Finding the pressure that gives Sr2ZrSnO6 (Amm2) a set minimum direct gap

We sought the pressure at which the minimum direct gap of Sr2ZrSnO6 (Amm2) reached 4.459 eV to within 0.030 eV, using HSE06@PBE calculations in GPAW 26.7.0. All structures had first been relaxed with PBE. Only the settings 0, 2, 4 and 8 GPa were accessible to the calculations.

The search began at 0 GPa, with a result of 4.401 eV.

Because the first run, at an extreme setting, already gave a value that was too low, the search could only move in one direction. 2 GPa came next and gave 4.554 eV.

The target of 4.459 eV fell between the results of two adjacent settings, 0 GPa and 2 GPa. Neither was within the tolerance, so the search found no setting. The closest result, 4.401 eV, came from 0 GPa. A linear estimate placed the target near 0.8 GPa.